We look among 11 gallium-doped crystals that contain nitrogen for one with a substitution energy of 4.453 eV, within 0.200 eV. The substitution energy is calculated with r2SCAN in VASP, one candidate after another. For each candidate, the change in volume per atom is already known from earlier calculations, and we list it below.

| candidate | crystal structure | defect | change in volume (%) |
|---|---|---|---|
| Zr3Ge3N8 | C2 | Ga-doped, cell of 28 atoms | 0.8 |
| Al6C3N2 | R-3m | Ga-doped, cell of 44 atoms | 0.3 |
| Al2InN3 | P3m1 | Ga-doped, cell of 36 atoms | 0.5 |
| HfN | rock salt | Ga-doped, cell of 32 atoms | −0.7 |
| ScZr2InN4 | R3m | Ga-doped, cell of 32 atoms | −1.4 |
| CaCN2 | R-3m | Ga-doped, cell of 32 atoms | 2.9 |
| Hf3Si3N8 | C2 | Ga-doped, cell of 28 atoms | 2.2 |
| Ge2SiN4 | I-42d | Ga-doped, cell of 28 atoms | 0.8 |
| Si3N4 | I-43d | Ga-doped, cell of 28 atoms | 2.2 |
| Zn3Si2GeN6 | P31m | Ga-doped, cell of 36 atoms | 0.9 |
| Sc3InN4 | C2/m | Ga-doped, cell of 32 atoms | −1.6 |

For gallium-doped crystals that contain nitrogen, earlier results indicate that the substitution energy is mostly higher where the change in volume per atom is larger. The choice of candidates follows this trend.

1. Starting with Ga-doped Si3N4, we obtain a substitution energy of 3.204 eV.
2. The result lies below the target, and we therefore turn to a crystal with a larger change in volume per atom: Ga-doped CaCN2, whose change in volume per atom is 2.9 %. It gives 4.511 eV.

Ga-doped CaCN2 meets the target with 4.511 eV, after two runs.